Searching crystals of space group Pmmm for a target maximum atomic spin moment

The goal is a crystal with a maximum atomic spin moment of 3.28 μB, within 0.07 μB. The candidates are 12 crystals of space group Pmmm. We compute them one after another with WC in GPAW. The geometries come from an earlier relaxation with PBEsol. The following table lists the density of states near the Fermi level of every candidate from earlier calculations.

| candidate | DOS within 0.2 eV of the Fermi level (states/eV per atom) |
|---|---|
| AlCoNiIr | 1.2 |
| Fe2NiPt | 0.6 |
| Mn3In2Re3C2 | 0.8 |
| AlCo2Ni | 1.2 |
| Fe2CoPd | 1.0 |
| Mn2AlAu | 0.8 |
| FeNi2Pt | 1.1 |
| Fe2CoPt | 1.1 |
| Fe2PdPt | 0.6 |
| MnAlNiIr | 0.4 |
| AlFeNiIr | 0.9 |
| MnFeNiPt | 1.1 |

Earlier results for crystals of space group Pmmm show that a higher density of states near the Fermi level mostly goes with a smaller maximum atomic spin moment. This trend guides the choice of candidates.

We compute AlCoNiIr first and obtain 1.00 μB. This falls short of the target. The next candidate has a lower density of states near the Fermi level. We choose MnAlNiIr, with 0.4 states/eV per atom, which yields 3.31 μB. The target, 3.28 μB, is thus met by this crystal. In total the search took two runs.